# Screening crystals of space group Cmmm by formation energy

Which of 15 crystals of space group Cmmm has a formation energy of -2.4805 eV/atom, within 0.1000 eV/atom? You calculate the formation energy for one candidate at a time with MACE-MPA-0 in MACE.

Earlier calculations give the mean nearest-neighbour distance for every candidate. We collect these values in the following table.

```
candidate   mean nearest-neighbour distance (Å)
TiAl2                                      2.72
Hf2Sn3O10                                  2.09
La4CuPtO8                                  2.23
FeNi2                                      2.50
GdCo3Ni2                                   2.47
AgIr3                                      2.73
Ti3GeO8                                    1.94
MoSi                                       2.48
GdCoNi4                                    2.48
Al4CoPtRu2                                 2.56
Sr4TiRuO8                                  2.13
PtIrO4                                     1.99
HfTaNb2C4                                  2.25
Ni3Pt                                      2.58
TiGeO4                                     1.93
```

We pick candidates with a simple rule that holds for crystals of space group Cmmm: a larger mean nearest-neighbour distance usually comes with a higher formation energy.

1. You start with GdCoNi4, which gives -0.2532 eV/atom.
2. Too high, so you choose PtIrO4, whose mean nearest-neighbour distance is smaller at 1.99 Å. The calculation gives -0.7691 eV/atom.
3. Since the value exceeds the target, TiGeO4 comes next, with a smaller mean nearest-neighbour distance of 1.93 Å. It gives -2.4754 eV/atom.

The value is close enough to -2.4805 eV/atom, so this crystal is the answer.